We search 11 crystals that contain cobalt for one whose formation energy equals −0.46 eV/atom within 0.05 eV/atom. Each candidate requires a calculation with PBE, carried out in GPAW.

Each candidate's mean atomic mass is available beforehand and is shown in the table.

| candidate | structure | mean atomic mass (u) |
|---|---|---|
| CrFeCoO4 | Imma | 33.0 |
| In8CoCuPd2 | P422 | 104.5 |
| Co3W3Si2Ge | P-62m | 95.2 |
| FeCo4 | Immm | 58.3 |
| Co3PtTe4 | P2/m | 110.3 |
| VCo2NiSi2 | Pmc2_1 | 47.3 |
| AlGaCoRu | P4mm | 64.2 |
| AlCoRu | I4mm | 62.3 |
| Al3Co2Rh | P-3m1 | 50.3 |
| Ti2CoNiO6 | R3 | 30.9 |
| HfCoSi | half-Heusler | 88.5 |

Among crystals that contain cobalt, a higher mean atomic mass has mostly been found together with a higher formation energy in earlier results. The search makes use of this.

The search opens with CrFeCoO4. Its formation energy is −1.32 eV/atom.

Too low. We move to a higher mean atomic mass and take AlGaCoRu, whose mean atomic mass is 64.2 u. The result is −0.44 eV/atom.

With this value the target of −0.46 eV/atom is met within the tolerance, and this crystal is taken as the one sought.